We search for the pressure at which the maximum zone-centre phonon frequency without LO shift of GaAlSb2 (P-4m2) reaches 370.87 cm⁻¹ within 2.00 cm⁻¹, using PET-OMAD-S+D3(BJ) calculations in UPET. The available settings are limited to 0, 2, 4 and 6 GPa.

We start at 0 GPa and obtain 335.42 cm⁻¹. Because the first run already sits at the end of the available range and its result is too low, the search continues on the one remaining side with 4 GPa, which yields 360.28 cm⁻¹. A straight line through the last two runs reaches the target at about 5.7 GPa. The nearest available setting is 6 GPa, which gives 371.10 cm⁻¹. This lies within the tolerance of the target, and the search ends here.